**Finding the share of P replaced by N at which GaP (zinc blende) reaches a set volume per atom**

I search for the share of P replaced by N that gives GaP (zinc blende) a volume per atom of 15.5 Å³ (tolerance 0.5 Å³), calculating with PBEsol in SIESTA. My calculations are restricted to 0, 25, 50, 75 and 100 %, so the answer has to come from those runs.

Run 1, at 0 %, gives 20.5 Å³. My first run was at one end of the range of settings, and its value came out too high. That leaves only settings on one side, so I ran 25 % next. It gives 18.0 Å³.

A straight line through the last two runs reaches the target at about 50 %. The nearest available setting is 50 %, which gives 15.7 Å³. Close enough to 15.5 Å³. I stop the search after three runs.